## Setting the biaxial strain in the (001) plane to match a wanted minimum direct gap for GeO2 (rutile)

We want to find the biaxial strain in the (001) plane at which GeO2 (rutile) has a minimum direct gap of 2.387 eV, give or take 0.020 eV. The runs use r2SCAN in VASP. Structure relaxation was done in an earlier step, using PBEsol. Only the following settings are available for runs: -1.5, -0.75, 0, +0.75 and +1.5 %.

Running at 0 % first, we obtain 2.268 eV. This is too low. To find out which way the value moves, we make a second run at +0.75 % and get 2.195 eV. A straight line through the last two runs reaches the target at about -1.22 %. The nearest available setting is -1.5 %, which gives 2.439 eV. From the last two runs, a linear estimate lands at about -1.02 %. The closest setting we have is -0.75 %. There the value is 2.349 eV. This search finishes without a setting inside the tolerance. The target of 2.387 eV sits between the results of the neighbouring settings -1.5 % and -0.75 %. The better of the two is -0.75 %, giving 2.349 eV, and a straight line between them meets the target at roughly -1.07 %.